For ZnTe (wurtzite), the density depends on the biaxial strain in the (0001) plane. The search seeks a density of 5.83 g/cm³, within 0.02 g/cm³. The calculations use VASP with PBEsol. The possible settings are -3.6, -2.4, -1.2 and 0 %. Values between them were not calculated.

The first run, at 0 %, gives 5.73 g/cm³. So far the value was too low. The search moved to −2.4 % because stretching a crystal usually lowers its density. This run gave 5.94 g/cm³. A straight line through the last two runs reaches the target at about −1.1 %. The nearest available setting is −1.2 %. It gives 5.83 g/cm³. The result lies within the tolerance. No further runs were needed.